The target is a minimum direct gap of 2.184 eV, with a tolerance of 0.080 eV. The candidates are 11 crystals that contain niobium. The minimum direct gap comes from PBE+D3(BJ) calculations in VASP 6.6.1, one crystal at a time. Each candidate is listed below with its mean atomic mass, which is already known.

| candidate | mean atomic mass (u) |
|---|---|
| Nb2PbSb2O9 (I4/mmm) | 55.75 |
| NbPS4 (Cm) | 42.02 |
| NaNbSe2O7 (Cmcm) | 35.08 |
| NbSe2Br2 (C2/m) | 82.13 |
| ScNbP2I2 (Pm) | 75.60 |
| LiNbSe2O7 (Cmcm) | 33.62 |
| Li2NbPS6 (R3) | 33.01 |
| KNbSb2O6 (P4mm) | 47.15 |
| NbF5 (I4/m) | 31.32 |
| NbCuSe2O7 (Cmcm) | 38.76 |
| Li2Nb4O11 (C2/m) | 33.03 |

Earlier data on crystals that contain niobium link the mean atomic mass to the minimum direct gap. A higher mean atomic mass there mostly means a smaller minimum direct gap. This directs the search.

Starting with ScNbP2I2 gives 0.767 eV. Below the target. The search turns to Nb2PbSb2O9, whose mean atomic mass is 55.75 u, a lower value. Its result is 2.161 eV. This is within tolerance. The search ends with Nb2PbSb2O9, at 2.161 eV, after two runs.